## Determination of the pressure that gives Be12Mo (I4/mmm) a specified density

The search concerns Be12Mo (I4/mmm) and asks which pressure brings its density to 3.17 g/cm³, within 0.01 g/cm³. The answer is obtained from PBEsol calculations in the unnamed plane-wave code. Calculations are available only at -2, 0, 0.7 and 3 GPa.

The search begins at 0 GPa, where the result is 3.14 g/cm³. So far the result is too low. It is known that pressure raises the density. The search therefore moves to 3 GPa, and the result there is 3.21 g/cm³.

The last two results, joined by a straight line, point to about 1.29 GPa. The nearest available setting is used, at 0.7 GPa, and gives 3.16 g/cm³. This is within the tolerance of the target, and the search ends here.